## Screening crystals of space group R3m for a target band gap

The aim is to find, among 11 crystals of space group R3m, one with a band gap of 0.64 eV within 0.10 eV. Candidates are calculated one by one using PBEsol+U in VASP 6.6.1.

Earlier calculations give the following values of volume per atom for the candidates.

```
candidate    volume per atom (Å³)
ZnAlSeN                      15.3
ZnAlGa3CdO8                  10.7
ZnAlPSe                      21.1
ZnCdSeS                      23.1
ScZnInO4                     12.4
ZnAl3GaCdO8                  10.2
ScZnAlO4                     10.6
Cd2TeS                       29.4
AlCuAsCl                     21.3
Zn2TeS                       22.7
ScZnGaO4                     11.1
```

The search draws on a trend seen in earlier results for crystals of space group R3m, where a larger volume per atom mostly comes with a smaller band gap.

The calculation for ZnAl3GaCdO8, the first candidate, yields a band gap of 2.91 eV.

Too high. The next choice is ZnCdSeS, whose volume per atom of 23.1 Å³ is larger, and it yields 0.69 eV.

With this result inside the tolerance, the crystal sought has been found.